The task: among 10 crystals of space group P3m1 that contain nickel, find one with an elastic constant C33 of 203 GPa, within 10 GPa. Each candidate is calculated in turn with PET-OMat-S in UPET. Below is the volume per atom of each candidate, taken from earlier calculations.

<table>
<tr><th>candidate</th><th>volume per atom (Å³)</th></tr>
<tr><td>NiCuSn3</td><td>20.64</td></tr>
<tr><td>InNi2Au2</td><td>16.27</td></tr>
<tr><td>In7Ni4Cu3</td><td>20.11</td></tr>
<tr><td>CoNi3SiGe</td><td>11.30</td></tr>
<tr><td>AlCoNi</td><td>11.79</td></tr>
<tr><td>Al3CoNiRu</td><td>12.41</td></tr>
<tr><td>In2CoNi2</td><td>16.03</td></tr>
<tr><td>FeNiPt2</td><td>13.77</td></tr>
<tr><td>NiPd</td><td>13.24</td></tr>
<tr><td>NiPtIr2</td><td>14.06</td></tr>
</table>

The choice is guided by earlier results. In crystals of space group P3m1 that contain nickel, a larger volume per atom mostly comes with a lower elastic constant C33.

First up: Al3CoNiRu, with an elastic constant C33 of 349 GPa.

That is too high. So a crystal with a larger volume per atom comes next: InNi2Au2, whose volume per atom is 16.27 Å³. It gives 150 GPa.

The linear estimate is a volume per atom of about 15.24 Å³. Nearest among the rest is In2CoNi2, with 16.03 Å³. Its result is 200 GPa.

This is within the tolerance. It is the crystal we were looking for.